# How the minimum direct gap of Ga2O3 (R-3c) responds to pressure

At which pressure does Ga2O3 (R-3c) have a minimum direct gap of 2.658 eV, to within 0.020 eV? We address this with PBEsol calculations in FLEUR. Structural relaxation was done separately, using PBE. Only the settings 0, 1.5, 3 and 6 GPa were available for the runs.

Run one is at 0 GPa, with a result of 2.586 eV. Since the first setting lies at one end of the range, a result that is too low leaves only one side open. The search moves to 1.5 GPa. This run gives 2.666 eV. This value meets the target of 2.658 eV within the tolerance. The search is complete.